Finding the strain along [010] under uniaxial stress that gives Mg3ZnO4 (Cmmm) a target maximum zone-centre phonon frequency without LO shift

The target here is a maximum zone-centre phonon frequency without LO shift of 711.5 cm⁻¹ for Mg3ZnO4 (Cmmm), accepted within 0.7 cm⁻¹. Runs at different values of the strain along [010] under uniaxial stress are calculated with rigid-ion Morse in LAMMPS until one meets it. Runs are available only at the following settings: -2.4, -1.6, -0.8 and 0 %.

At 0 %, the first calculation gives 703.7 cm⁻¹. The first run used the setting at one end of the available range, and its result was too low. Only settings on one side of it remain, so the next run uses -1.6 %, which gives 712.0 cm⁻¹. This result is within the tolerance, so the search ends here. From an interpolation between the calculated runs, the value of exactly 711.5 cm⁻¹ corresponds to about -1.504 %.